I go through 17 crystals that contain hafnium one by one, calculating the formation energy with optB88-vdW in SIESTA 5.4.2, until one is within 0.10 eV/atom of -0.41 eV/atom. The mean atomic mass is already known for every candidate:

```
candidate           mean atomic mass (u)
HfMnB (P-62m)                       81.4
HfMoO5 (I4mm)                       50.6
Ba3HfTi2O9 (P-3m1)                  55.3
Hf3P2S3 (P-62m)                     86.7
Ba2HfTiO6 (P4mm)                    59.7
HfTaW2O8 (P-1)                      71.3
HfSnS4 (P2/m)                       70.9
ZrHf2SnO8 (Cm)                      57.9
Ba3Hf2TiO9 (P-3m1)                  64.1
HfMoS4 (P-6m2)                      67.1
HfTi3Si8 (Amm2)                     45.6
HfNbSiGe (P2_1/m)                   93.0
ZrHf2C3 (I4/mmm)                    80.7
HfTiSiGe (P2_1/m)                   81.8
ZrHfO4 (C2/m)                       55.6
KLaHf2O6 (Pmm2)                     63.1
HfNbW4C6 (P3m1)                     89.9
```

My choice follows earlier results for crystals that contain hafnium, in which a higher mean atomic mass mostly came with a higher formation energy. For HfSnS4, the first candidate, the formation energy is -1.24 eV/atom. Below target, so I go to ZrHf2C3, with a higher mean atomic mass of 80.7 u, and get -1.11 eV/atom. The result is too low. Next is Hf3P2S3, with a mean atomic mass of 86.7 u, which is higher. It gives -1.32 eV/atom. For Hf3P2S3 the value went the wrong way despite its mean atomic mass, so the rule of thumb does not hold every time. The search continues. Since the value is too low, I pick HfNbSiGe, whose mean atomic mass is higher at 93.0 u. Result: -0.49 eV/atom. This is the crystal I was looking for, and the search ends after four runs.